# Exercise: choosing among crystals that contain oxygen by elastic constant C12

Problem: 11 crystals that contain oxygen are candidates for an elastic constant C12 of 104.77 GPa, within 4.00 GPa. We calculate them one by one with SevenNet-0 in SevenNet. Start from volume per atom, known for each candidate from earlier calculations.

\begin{tabular}{lr}
\hline
candidate & volume per atom (Å³) \\
\hline
NdIrO3 (cubic perovskite) & 12.80 \\
Na4RuO4 (I4/m) & 14.07 \\
Sr2RuSnO6 (P4/mmm) & 13.32 \\
Mg2Cu3O5 (R3m) & 11.90 \\
Zn2AlIn3O8 (R-3m) & 12.41 \\
ScInO3 (R3c) & 12.64 \\
LiTaO2 (P6\_3/mmc) & 9.76 \\
Zn3GeO4 (P3m1) & 13.31 \\
TaNbV2O10 (P4) & 14.00 \\
Rb3K3Cu2O2 (P-4m2) & 33.40 \\
MgIn2O4 (spinel) & 13.30 \\
\hline
\end{tabular}

Earlier results for crystals that contain oxygen show volume per atom and elastic constant C12 mostly moving in opposite directions: a larger volume per atom, a lower elastic constant C12. The next candidate is chosen accordingly.

1. The search begins with Rb3K3Cu2O2, giving 10.96 GPa.
2. To bring the value up, we choose a smaller volume per atom. Na4RuO4 has 14.07 Å³ and gives 38.64 GPa.
3. The result is below the target, so we move to a smaller volume per atom and take Mg2Cu3O5, at 11.90 Å³. Result: 110.56 GPa.
4. A straight line through the last two results puts the target at a volume per atom of about 12.07 Å³. Of the crystals left, Zn2AlIn3O8 comes nearest (12.41 Å³), and it gives 111.20 GPa.
5. The result for Zn2AlIn3O8 moved away from the target, against the rule of thumb, so volume per atom is not all that counts. The search goes on. To bring the value down, we choose a larger volume per atom. MgIn2O4 has 13.30 Å³ and gives 102.21 GPa.

This is the one looked for. It agrees with 104.77 GPa within the tolerance.